## Formation energy of crystals that contain phosphorus: locating a target value

Problem: which of 10 crystals that contain phosphorus has a formation energy of −0.056 eV/atom, within 0.010 eV/atom? The formation energy is calculated with revPBE+D3(BJ) in SIESTA, one candidate at a time. Previous calculations provide the volume per atom of all candidates. They are collected in the following table.

```
candidate	structure	volume per atom (Å³)
Ga3SbAsP	Imm2	23.93
In4SbP3	P-43m	27.74
Al2In2Sb2AsP	Pm	27.71
Ga3AsP2	P3m1	21.19
Ga3SbP2	P3m1	22.99
In4Sb3P	P-43m	32.43
In3SbP2	P3m1	28.54
In3AsP2	P3m1	26.57
In3SbAsP	Imm2	29.54
Al3AsP2	P3m1	20.78
```

Within crystals that contain phosphorus, earlier results show that candidates with a larger volume per atom mostly have a higher formation energy. The next candidate is chosen accordingly. The first candidate is Al3AsP2. Its formation energy comes out at −0.466 eV/atom. The value is below the target. The next candidate, In4Sb3P, has a larger volume per atom of 32.43 Å³ and yields 0.003 eV/atom. Too high, so a smaller volume per atom is chosen: In3SbP2, at 28.54 Å³. Result: −0.033 eV/atom. Linear estimate: volume per atom about 26.05 Å³. Nearest remaining candidate: In3AsP2, 26.57 Å³. Result: −0.124 eV/atom. From the last two results, a straight line places the target near a volume per atom of 28.04 Å³. Nearest among those left: In4SbP3 (27.74 Å³). Result: −0.055 eV/atom. The tolerance is met, and the search ends with this crystal.